Goal: find among 9 crystals of the CdI2 type one with a lattice parameter a of 3.2088 Å within 0.0300 Å. Candidates are calculated one after another using LDA in VASP. Known mean atomic mass of each candidate:

| candidate | mean atomic mass (u) |
|---|---|
| TaS2 | 81.69 |
| TiTe2 | 101.02 |
| SnO2 | 50.24 |
| ZrS2 | 51.78 |
| Hg2H | 134.06 |
| Ag2H | 72.25 |
| SiTe2 | 94.43 |
| ZnAl2 | 39.78 |
| PtS2 | 86.40 |

For crystals of the CdI2 type, earlier results link mean atomic mass and lattice parameter a. A higher mean atomic mass mostly means a larger lattice parameter a. The next candidate is chosen on that basis.

The search starts with PtS2, which gives 3.5659 Å. The value is too high, so the search moves to a lower mean atomic mass. ZrS2 has 51.78 u, and its result is 3.5990 Å. The rule of thumb fails for ZrS2. Other factors besides the mean atomic mass matter. The search continues. To lower the result, the next candidate needed a lower mean atomic mass. ZnAl2, with 39.78 u, gave 2.7775 Å. Linear estimate from the last two results: mean atomic mass of about 46.08 u. Nearest remaining candidate: SnO2, 50.24 u. Result: 3.1879 Å. This crystal fits. The search is complete after four runs.